# Search over biaxial strain in the (110) plane for a chosen mean nearest-neighbour distance in Ta5Si3 (I4/mcm)

At which biaxial strain in the (110) plane does the mean nearest-neighbour distance of Ta5Si3 (I4/mcm) come to 2.5250 Å, within 0.0020 Å? Calculations with PET-OMAD-S in UPET are used to answer this. Calculations are available only at the following settings: -3, -2, -1 and 0 %.

At 0 %, the first run yields 2.5501 Å. As the result to date is too high, and because stretching a crystal usually moves its atoms apart, the search moves to −1 %. This gives 2.5377 Å. A straight line through the last two runs reaches the target at about −2.0 %. The nearest available setting is −2 %, which gives 2.5256 Å. That is close enough to 2.5250 Å, and no further runs are made. In total three runs were needed.